# Determination of the biaxial strain in the (100) plane at which TiPdSi2 (Pmc2_1) attains a prescribed mean nearest-neighbour distance

The following question is considered: at which biaxial strain in the (100) plane is a mean nearest-neighbour distance of 2.4799 Å obtained for TiPdSi2 (Pmc2_1), within 0.0008 Å? It is answered by calculations with PET-OMat-S in UPET 0.3.1. The settings open to calculation are restricted to -1, -0.5, 0, +0.5 and +1 %.

The starting point is 0 %, for which 2.4697 Å is found.

Because the current result is too low and stretching a crystal usually moves its atoms apart, the search proceeds to +0.5 %. The value found there is 2.4743 Å.

A linear estimate from the last two runs places the target at about +1.11 %. The run is therefore made at +1 %, the nearest available setting, and yields 2.4802 Å.

With this result the target of 2.4799 Å is reached within the tolerance, and the search is ended.